We ask at which pressure the lattice parameter c of BaZrAl4Au4 (P4mm) reaches 10.532 Å, within 0.010 Å, and answer with PBE calculations in VASP. Runs are available at 0, 2, 4, 6 and 8 GPa and at no other setting.

We start at 0 GPa and obtain 10.666 Å. It is known that pressure usually shortens the lattice parameters. As the present result is too high, the search continues with 4 GPa and finds 10.527 Å. This falls inside the tolerance, and no further run is needed.